The aim is to find the thickness of a film with (11-20) faces at which the electron affinity of ZnCdO2 (P3m1) reaches 4.654 eV, to within 0.020 eV. The electron affinity is calculated with PBEsol in SIESTA. Calculations are available only at the following settings: 6.7, 10.1, 13.5 and 16.8 Å.

The search begins at 10.1 Å, which gives 4.819 eV. This is too high, and one run does not show which way to move, so a second run is made at 13.5 Å. It gives 4.902 eV. This is further from the target than before, so 6.7 Å, in the opposite direction, is tried next. It gives 4.648 eV. This value is acceptable, being within the tolerance, and the search concludes with three runs in all.

The table below lists every run described above, in the order in which it was carried out.

```
thickness (Å)	electron affinity (eV)
10.1	4.819
13.5	4.902
6.7	4.648
```